The question for Al2GaAsP2 (P3m1) is this: at which biaxial strain in the (0001) plane does its minimum direct gap come to 0.963 eV, within 0.030 eV? Calculations with PBEsol in VASP 6.6.1 will tell us. The calculations, however, can be carried out only at 0, +1, +2 and +3 %, so any answer has to come from among these settings.

The first run, at 0 %, gives 1.511 eV. A value that is too high at an end of the range tells us which way to go, since settings exist on one side only. The next step is +2 %, and this run gives 1.189 eV. By a linear estimate from the last two runs, the target should lie at about +3.4 %. The run at +3 %, the nearest setting available, gives 0.978 eV. That falls within the tolerance, so no further runs are needed, and the search is complete after three runs.